Finding the strain along [010] under uniaxial stress that gives Sc2In2P3F3 (C2) a chosen minimum direct gap

Using r2SCAN in VASP 6.6.1, we look for the strain along [010] under uniaxial stress that brings the minimum direct gap of Sc2In2P3F3 (C2) to 0.89 eV, within 0.01 eV. The answer has to come from a fixed set of settings, because runs are possible only at -3, -1.5, 0, +1.5 and +3 %.

Our first setting is 0 %. It gives 0.87 eV. The value lies below the target. A single run gives no direction, so we add a second run at -3 %, which gives 0.82 eV. A straight line through the last two runs reaches the target at about +1.2 %. The nearest available setting is +1.5 %, which gives 0.89 eV. This result meets the target within the tolerance, and the search ends.